This search varies the share of Ta replaced by Sb for TaMoS4 (P-6m2). The target lattice parameter a is 3.261 Å, within 0.002 Å. Each run is a calculation with r2SCAN+rVV10 in the unnamed plane-wave code. Runs are possible only at 0, 8.33, 14.29 and 25 %.

The first run, at 0 %, gives 3.251 Å. The value from the first run is too low. That run used an extreme setting, so only one direction is left. We take 14.29 % next. The result is 3.267 Å. Drawing a straight line through the last two results points to about 8.9 %. The next run is at 8.33 %, the nearest possible. It gives 3.262 Å. This lies within the tolerance. The search is complete after three runs.

The table lists all runs in the order in which they were made.

```json
[
  {"share replaced (%)": 0, "a (Å)": 3.251},
  {"share replaced (%)": 14.29, "a (Å)": 3.267},
  {"share replaced (%)": 8.33, "a (Å)": 3.262}
]
```